Task: among 11 films that contain indium, find one with a work function of 4.05 eV, within 0.02 eV. The work function is calculated one candidate at a time with PBE in VASP 6.6.1. Candidates and their mean nearest-neighbour distance, from earlier calculations:

| candidate | crystal structure | film | mean nearest-neighbour distance (Å) |
|---|---|---|---|
| InNiAuSn(11-20) | P3m1 | 8.4 Å | 2.60 |
| In3NiAg(11-20) | P3m1 | 7.0 Å | 2.72 |
| In2Ni2AuSb2(001) | – | 10 Å, Au at the surface | 2.64 |
| InAlSb2(010) | Cm | 11.5 Å | 2.86 |
| InNi3(111) | Cu3Au type | 8.6 Å | 2.55 |
| InAg(100) | C2/m | 9.6 Å | 2.98 |
| In2Ni3Bi2(110) | C2/m | 8.0 Å | 2.63 |
| InTl(10-10) | R-3m | 7.0 Å | 3.34 |
| InAg2(001) | – | 7 Å, Ag at the surface | 2.91 |
| ScInN2(010) | C2/m | 4.9 Å | 2.20 |
| ScGaInN3(100) | P2_1/m | 11.1 Å | 2.11 |

The choice rests on earlier results for films that contain indium. There, the work function is mostly smaller where the mean nearest-neighbour distance is larger.

First up: In2Ni2AuSb2(001). Result: 4.53 eV. Above target, so InTl(10-10) is chosen for its larger mean nearest-neighbour distance of 3.34 Å. It yields 3.79 eV. Linear estimate from the last two results: a mean nearest-neighbour distance near 3.09 Å. Of the remaining candidates, InAg(100), at 2.98 Å, comes nearest. Result: 4.05 eV. This is the crystal that was looked for.